This section looks for the uniaxial strain along z at which the pressure of YN (rock salt) comes to 3.77 GPa (to within 0.30 GPa). The calculations use r2SCAN in the unnamed plane-wave code. Only the settings -3, -2.5, -2, -1.5, -1 and −0.5 % are available for calculation.

A first calculation at −3 % yields 5.88 GPa. The value so far is too high. Since stretching a crystal lowers the pressure in it, the next setting to try is −2.5 %, which gives 4.78 GPa. Drawing a straight line through the last two results, we expect the target at about −2.04 %. The nearest setting we can use is −2 %. It gives 3.73 GPa. Since this is close enough to 3.77 GPa, the search ends at this point.